**Searching crystals of two elements for a given Fermi velocity**

We look among 11 crystals of two elements for one whose Fermi velocity equals 2.8 ×10⁵ m/s to within 0.2 ×10⁵ m/s. Each candidate in turn receives a vdW-DF-cx calculation in Quantum ESPRESSO. Before these calculations, we relax the crystal structures with r2SCAN.

We know the mean atomic mass of all candidates in advance, as the table below shows.

| candidate | structure | mean atomic mass (u) |
|---|---|---|
| NiCu3 | Cmmm | 62.33 |
| YS | zinc blende | 60.48 |
| NbPt | Pmma | 143.99 |
| YS | rock salt | 60.48 |
| La3Tl | Cu3Au type | 155.28 |
| TiRu | CsCl type | 74.47 |
| ZnTe | rock salt | 96.49 |
| CdTe | rock salt | 120.00 |
| Al2In | CdI2 type | 56.26 |
| NbPt | CsCl type | 143.99 |
| NiRu3 | Pmm2 | 90.48 |

The choice of the next candidate follows a trend seen in earlier results for crystals of two elements: a higher mean atomic mass mostly comes with a lower Fermi velocity.

We take TiRu first and obtain a Fermi velocity of 6.7 ×10⁵ m/s. We are above the target and move to NbPt (Pmma), whose mean atomic mass of 143.99 u is higher. This gives 4.2 ×10⁵ m/s. Since the result exceeds the target, the next candidate has a higher mean atomic mass. We take La3Tl (155.28 u) and find 2.8 ×10⁵ m/s. The crystal therefore satisfies the condition, and the search stops here.